I look for a density of 5.279 g/cm³, within 0.200 g/cm³, among 10 crystals that contain tantalum. The calculations are done with PBE in CP2K 2026.2, one crystal at a time.

The following table gives the mean atomic mass of the candidates, which is known beforehand.

| candidate | structure | mean atomic mass (u) |
|---|---|---|
| TaNbN2 | P-6m2 | 75.47 |
| Ta3CN2 | R32 | 97.15 |
| HfTa2NbCo6Ge2 | P3m1 | 94.35 |
| TaAl5 | P6_322 | 52.64 |
| TaNi3 | I4/mmm | 89.26 |
| Ta2NbWC4 | P-6m2 | 85.84 |
| ZrTaSiN | R3m | 78.57 |
| TaFeSb | half-Heusler | 119.52 |
| TiTaSiC | R3m | 67.23 |
| TaMo3As4 | Fmm2 | 96.06 |

Within crystals that contain tantalum, earlier results point to a trend: the mean atomic mass and the density mostly increase together. I choose the next candidate with this in mind.

For Ta3CN2, the first candidate, I find 14.679 g/cm³. The result is too high. The next candidate should have a lower mean atomic mass, so I take TaAl5, with 52.64 u, and obtain 5.363 g/cm³. This is near enough to 5.279 g/cm³, and I take this crystal as the one sought.